Suppose we want the mean nearest-neighbour distance of Pt (fcc) to be 2.75 Å, within 0.01 Å. At which pressure does this happen? We find out through calculations with rev-vdW-DF2, run in CP2K. Only 0, 4, 8 and 16 GPa are available as settings for the runs, and any answer must be chosen from among them.

We begin with a first run at 0 GPa, which gives 2.80 Å.

Because the current value is too high, we need to push it the other way. Here a basic physical fact helps: pressure usually brings the atoms closer together. Following it, we choose 4 GPa and obtain 2.78 Å.

A linear estimate from the last two runs points to roughly 10.0 GPa. The nearest setting we can use is 8 GPa, which gives 2.77 Å.

Using a straight line through the last two points, we estimate that the target lies at about 16.0 GPa. The run at 16 GPa, the nearest available setting, yields 2.75 Å.

That result is close enough to the target, 2.75 Å, and the search ends after four runs.